This workflow searches for the pressure that brings the minimum direct gap of GaN (wurtzite) to 3.6 eV (tolerance 0.1 eV). Each run is a G0W0@PBE calculation in VASP 6.6.1. The geometries used here were obtained from an earlier relaxation with PBEsol. The permitted settings are fixed at 0, 4, 8 and 12 GPa, and no other values can be requested.

The first run, at 4 GPa, gives 3.3 eV.

This is too low, and one run does not show which way to go, so a second run is made at 8 GPa. It gives 3.4 eV.

The last step went the right way but not far enough, so the next run is at 12 GPa. It gives 3.6 eV.

This lies within the tolerance, so the search ends.